Objective: find the biaxial strain in the (001) plane at which the mean nearest-neighbour distance of ZrHfO4 (P-4m2) reaches 2.0726 Å within 0.0020 Å. Each run is a PBE calculation in CP2K 2026.2. Runs are available only at the following settings: -1.5, -0.75, 0, +0.75 and +1.5 %.

Starting at 0 %, the result is 2.0644 Å. Because stretching a crystal usually moves its atoms apart, and the value obtained so far is too low, the search moves to +1.5 %. This run gives 2.0795 Å. The last two results, joined by a straight line, put the target near +0.81 %. The run is made at +0.75 %, the closest available setting, and gives 2.0720 Å. The tolerance is met. No further runs are made.